To find the biaxial strain in the (10-10) plane at which the Fermi velocity of MnFe2 (CdI2 type) comes to 2.76 ×10⁵ m/s (within 0.01 ×10⁵ m/s), I did a series of PBE calculations with VASP. For the setting itself, the options are limited to -1.5, -0.75, 0, +0.75 and +1.5 %.

Starting at +1.5 %, the calculation gave 2.71 ×10⁵ m/s.

After the first result came back too low at an end of the range, the search could only go one way. +0.75 % was next in line and returned 2.76 ×10⁵ m/s.

With that, the target of 2.76 ×10⁵ m/s is met within the tolerance, and the search is done.